Finding the biaxial strain in the (001) plane that gives AsSI (Pnma) a wanted in-plane stress

We want the in-plane stress of AsSI (Pnma) to be 0.5 GPa, within 0.1 GPa, and vary the biaxial strain in the (001) plane to get there. The calculations use r2SCAN+D3(BJ) in VASP. The calculations are limited to -2, -1, +1 and +2 %, and no other settings are possible.

Run 1 is at −2 %. It gives −1.1 GPa. Current value: too low. Because more stretching needs more tensile stress, the search moves toward +1 %. Result: 0.5 GPa. That is close enough to the target 0.5 GPa, and the search ends after two runs.